Goal: a volume per atom of 11.633 Å³ (within 0.040 Å³) for MgZnO2 (P3m1), reached by changing the pressure. Calculations were done with PBEsol in VASP 6.6.1. The possible settings were 0, 2.5, 5 and 10 GPa, and runs were restricted to these.

Starting at 0 GPa, we obtained 11.856 Å³. Because pressure lowers the volume per atom and the last result was too high, the next setting followed directly: 2.5 GPa. Its run gave 11.643 Å³. It lay within the tolerance, and the search stopped there.